Calculations with HSE06@PBE, done in GPAW, are used to find the strain along [100] under uniaxial stress at which the minimum direct gap of W3MoO12 (Cm) comes to 2.61 eV, within a tolerance of 0.03 eV. The crystal structures had been relaxed with r2SCAN before these calculations. For reference, the available settings are -2.4, -1.2, 0, +1.2 and +2.4 %, and no others.

The first run, at 0 %, gives 2.80 eV.

Since the result is too high and the direction is not yet known, the next run is at -2.4 %. It yields 2.59 eV. That is close enough to the target of 2.61 eV, and the search stops here.